Target: a mean nearest-neighbour distance of 2.051 Å ± 0.003 Å for Sr2TiO4 (I4/mmm). Setting varied: pressure. Method: rigid-ion Morse in LAMMPS 22 Jul 2025. Runs are available only at 0, 5, 10 and 15 GPa.

The search starts at 0 GPa, where the value is 2.120 Å. The last result is too high. Given that pressure usually brings the atoms closer together, the search continues with 10 GPa. The result there is 2.071 Å.

A linear estimate from the last two runs puts the target near 14.1 GPa. The closest setting available is 15 GPa, and it yields 2.052 Å. The value falls inside the tolerance, and the search ends here.